Crystals of four elements screened for a target Debye temperature

Among 13 crystals of four elements, one with a Debye temperature of 658.8 K to within 30.0 K was sought. Candidates were calculated one at a time with PET-OMAD-S in UPET 0.3.1. Below, the candidates are listed together with their mean atomic mass, which is known beforehand.

| candidate | structure | mean atomic mass (u) |
|---|---|---|
| Al2InBiP2 | Cm | 73 |
| Hf3VC2N2 | R3m | 80 |
| HfNiRuSi2 | I-4m2 | 79 |
| Cd8Te6SeS | F-43m | 111 |
| Zr8Te3SeN8 | Imm2 | 65 |
| Hf3VC2N2 | P3m1 | 80 |
| MgZnSeS | R3m | 50 |
| GeSn4PbSe6 | C2/m | 102 |
| Ti3VCN | Imm2 | 37 |
| Mg2Be4PN3 | Cm | 16 |
| SrCaCd4P4 | C2/m | 70 |
| Ge2SnTe2Se | P3m1 | 100 |
| Sc2AlGaN4 | P4/mmm | 30 |

For crystals of four elements, earlier results indicate that the Debye temperature is mostly lower where the mean atomic mass is higher. This relation was used to choose candidates. To begin, Sc2AlGaN4 is taken, giving a Debye temperature of 859.0 K. Too high. A crystal with a higher mean atomic mass is chosen, MgZnSeS (50 u), and gives 285.1 K. A straight line through the last two results puts the target at a mean atomic mass of about 37 u. Of the remaining candidates, Ti3VCN comes nearest (37 u) and gives 647.6 K. Hence this crystal is the one being looked for, and no further candidates need to be examined.